# Setting the volume per atom of In4SbP3 (P-43m) through the biaxial strain in the (001) plane

To find the biaxial strain in the (001) plane for which the volume per atom of In4SbP3 (P-43m) is 28.48 Å³ (within 0.03 Å³), I ran a series of GFN1-xTB calculations in tblite 0.8.0. Only 0, +1.5, +3 and +4.5 % can be used as settings.

A first run at 0 % results in 28.22 Å³. At this point the result was too low. It is known that stretching a crystal usually gives it more volume, so the next run used +1.5 % and gave 28.48 Å³. That is close enough to the target of 28.48 Å³, and no further runs were needed.